### Setting the biaxial strain in the (001) plane to obtain a given mean nearest-neighbour distance for Mg14SiBi (Amm2)

To find where the mean nearest-neighbour distance of Mg14SiBi (Amm2) equals 3.0924 Å within 0.0020 Å, we vary the biaxial strain in the (001) plane and calculate each setting with PBE in VASP. We compute this quantity only at -1.5, -0.75, 0, +0.75 and +1.5 %.

The first run, at 0 %, gives 3.1005 Å. With the current value too high, we turn to −1.5 %, because stretching a crystal usually moves its atoms apart. This run yields 3.0762 Å. The straight line through the two most recent points crosses the target at roughly −0.50 %. Running at −0.75 %, as close as the settings allow, gives 3.0910 Å. This result lies within the tolerance, and the search ends.